## The minimum optical phonon frequency of crystals that contain bismuth and the search for a target value

We search 11 crystals that contain bismuth for a minimum optical phonon frequency of 23 cm⁻¹, within 2 cm⁻¹, and calculate the minimum optical phonon frequency for one candidate at a time with LDA in CP2K 2026.2.

The table below lists the volume per atom for each candidate, taken from earlier calculations.

```
candidate   structure  volume per atom (Å³)
GaInBiAs         Pmm2                 28.99
Ca6BiSbN2       Fm-3m                 21.89
GaIn2Bi3        I-4m2                 34.54
AgBiPI            R3m                 25.38
Ga2InBiO6       P-3m1                 12.27
AgBiSbI           R3m                 29.40
AgBiAsI           R3m                 26.79
CuBiSeO        P4/nmm                 16.76
Bi2SbSe3         P3m1                 27.62
Al3GaBiAs3        R3m                 24.28
BiSb3Se6          R3m                 25.99
```

Earlier results show a trend for crystals that contain bismuth. When their volume per atom is larger, their minimum optical phonon frequency is mostly lower, so I let this guide the choice.

We start with CuBiSeO, whose minimum optical phonon frequency comes out at 50 cm⁻¹.

To bring the result down, we look for a crystal with a larger volume per atom. BiSb3Se6, at 25.99 Å³, gives 24 cm⁻¹.

The search stops here, after two runs, because this crystal meets the target closely enough.